On the pressure required for a chosen lattice parameter a in MgSnN2 (R3m)

For MgSnN2 (R3m), the lattice parameter a is to be brought to 3.42 Å, within 0.01 Å, by varying the pressure. Calculations with PBE in VASP 6.6.1 supply the values. Only the settings 0, 2.5, 5, 7.5 and 10 GPa can be computed.

A first calculation at 0 GPa yields 3.44 Å. It is established that pressure usually shortens the lattice parameters. With the value so far too high, the search continues at 5 GPa. The result is 3.39 Å.

The last two runs, joined by a straight line, meet the target near 2.0 GPa. Of the available settings, 2.5 GPa is closest. It gives 3.42 Å. The target was 3.42 Å. This result is within the tolerance, so no further run is needed.